Control of the mean nearest-neighbour distance of SrZrO3 (cubic perovskite) by pressure

Using UPET with PET-OMat-S+D3(BJ), we search for the pressure that brings the mean nearest-neighbour distance of SrZrO3 (cubic perovskite) to 2.2359 Å within 0.0020 Å. Calculations are available only at 0, 2.5, 5 and 7.5 GPa.

The first run, at 0 GPa, gives 2.2469 Å. With the value too high, the next step follows from physics: pressure usually brings the atoms closer together. Hence 5 GPa, giving 2.2249 Å.

The linear estimate is about 2.5 GPa. Its nearest available setting, 2.5 GPa, returns 2.2355 Å. This is within tolerance, and the search ends.

The complete sequence of runs is given in the following table.

```
pressure (GPa),mean nearest-neighbour distance (Å)
0,2.2469
5,2.2249
2.5,2.2355
```